Searching rhenium-doped crystals for a crystal with a given substitution energy

This report follows a search among 9 rhenium-doped crystals. The target is a substitution energy of −0.433 eV within 0.100 eV, and we calculate each candidate with MACE-MPA-0 in MACE. The candidates and their distances to the site's neighbours, known from earlier calculations, appear in the table.

```
candidate   crystal structure                      defect  mean distance to neighbours (Å)
GaN                  wurtzite  Re-doped, cell of 36 atoms                             2.03
Ni                        fcc  Re-doped, cell of 27 atoms                             2.50
HfW2              cubic Laves  Re-doped, cell of 24 atoms                             2.69
WMoSi4                     P2  Re-doped, cell of 36 atoms                             2.63
SrCaOsH6                F-43m  Re-doped, cell of 36 atoms                             1.78
Fe2MoB4                  Immm  Re-doped, cell of 35 atoms                             2.37
Cu2ZnSnSe4              I-42m  Re-doped, cell of 40 atoms                             2.41
WMoSi3Ge                 P4mm  Re-doped, cell of 24 atoms                             2.63
WSBr                    F-43m  Re-doped, cell of 24 atoms                             2.37
```

For rhenium-doped crystals, earlier results show that the substitution energy mostly falls as the distance to the site's neighbours rises, with a larger distance to the site's neighbours giving a lower substitution energy. This steers the search.

The first candidate is Re-doped Fe2MoB4, and its substitution energy comes out at 1.364 eV. We are above the target and move to a larger distance to the site's neighbours: Re-doped WMoSi4, at 2.63 Å, yields 0.217 eV. The result is too high, so we move to a crystal with a larger distance to the site's neighbours: Re-doped HfW2, with 2.69 Å. It gives −0.409 eV. This crystal meets the criterion, and the search closes.